**Candidate selection for a required ionisation energy among films with (11-20) faces**

The task is to find which of 13 films with (11-20) faces has an ionisation energy of 5.775 eV, to within 0.080 eV. The ionisation energy is calculated for one candidate at a time with PBEsol in VASP. For each candidate, the band gap from previous calculations is tabulated below.

| candidate | crystal structure | film | band gap (eV) |
|---|---|---|---|
| Zn2HgTe3(11-20) | P3m1 | 6.6 Å | 1.36 |
| Ga3AlN4(11-20) | P3m1 | 7.9 Å | 1.91 |
| ZnCdO2(11-20) | – | 8 Å, Cd at the surface | 0.75 |
| HgZnTe2(11-20) | P3m1 | 4.4 Å | 2.07 |
| CaCuP(11-20) | P6_3/mmc | 4.0 Å | 0.95 |
| In5As3P2(11-20) | R3m | 6.4 Å | 0.43 |
| HgCdSe2(11-20) | P3m1 | 8.7 Å | 1.09 |
| Ba2Ag2BiP(11-20) | P-6m2 | 9.4 Å | 0.53 |
| Hg2TeSe(11-20) | R3m | 9.0 Å | 0.56 |
| InCuSe2(11-20) | R3m | 6.1 Å | 0.24 |
| Sc2AlInN4(11-20) | R-3m | 4.7 Å | 0.42 |
| GaAlP2(11-20) | R3m | 7.7 Å | 1.21 |
| GaIn2SbAs2(11-20) | P3m1 | 4.3 Å | 1.33 |

For films with (11-20) faces, previous results indicate that the ionisation energy is mostly higher where the band gap is larger. The choice of the next candidate follows this trend. Hg2TeSe(11-20) was calculated first and gives 5.071 eV. The value falls short of the target. We therefore moved to HgCdSe2(11-20), whose band gap is larger at 1.09 eV, and obtained 5.619 eV. The last two results, joined by a straight line, point to a band gap of about 1.24 eV. GaAlP2(11-20), with 1.21 eV, is the closest remaining candidate and gives 5.576 eV. GaAlP2(11-20) went the wrong way, against the expected trend. Evidently the band gap does not decide the matter alone. Next comes Zn2HgTe3(11-20), chosen for its larger band gap of 1.36 eV because the last result was too low, and it yields 5.128 eV. Contrary to the rule of thumb, Zn2HgTe3(11-20) took the value further from the target, which shows that more than the band gap is involved. Next comes Ga3AlN4(11-20), chosen for its larger band gap of 1.91 eV because the last result was too low, and it yields 5.803 eV. This crystal fits the target, and the search stops here.